### The strain along [100] under uniaxial stress that gives CuSnO2 (P4mm) a chosen transverse strain

Runs with LDA in CP2K determine the strain along [100] under uniaxial stress at which CuSnO2 (P4mm) has a transverse strain of 0.908 %, within 0.200 %. Runs are possible at -3, -1.5, +1.5 and +3 % only.

The initial setting is +1.5 %, and the result is -0.662 %. The current value is too low. It is known that a crystal that is stretched in one direction usually shrinks across it. This points the search to -1.5 %, and the run there gives 0.806 %. This result is close enough to 0.908 %, and the search ends after two runs.